### A screen of crystals of space group Cm by effective electron mass

Here the question is which of 14 crystals of space group Cm gives an effective electron mass of 0.58 mₑ. A deviation of 0.02 mₑ is allowed. The effective electron mass is calculated candidate by candidate, using r2SCAN in VASP 6.6.1.

The table below shows the band gap for each candidate. These values come from earlier calculations.

| candidate | band gap (eV) |
|---|---|
| AlCdAgTe3 | 0.89 |
| HfGa2MoO8 | 1.90 |
| Cd5HgTe6 | 0.83 |
| Mg2Zn3O5 | 2.09 |
| ZrSi4Ge2SnO16 | 3.34 |
| ZrSi2Ge4SnO16 | 2.85 |
| Si7GeSn2 | 0.47 |
| Zn3HgTeSe3 | 0.86 |
| CaMg2CdTe4 | 2.29 |
| YScGa2N4 | 1.79 |
| Mg2Zn5CdO8 | 1.33 |
| ZrSi2SnSO7 | 2.33 |
| Y3Sc2Ga3N8 | 1.83 |
| MgSi2SnN4 | 1.23 |

For crystals of space group Cm, earlier results link two properties. When the band gap is larger, the effective electron mass is mostly larger. The search follows this trend.

1. First comes AlCdAgTe3. Its result is 0.13 mₑ.
2. The value is too low. The next crystal, YScGa2N4, has a larger band gap: 1.79 eV. It gives 0.22 mₑ.
3. The result is below the target. A crystal with a larger band gap is needed. ZrSi2SnSO7 has a band gap of 2.33 eV, and it gives 0.58 mₑ.

This is the crystal we were looking for.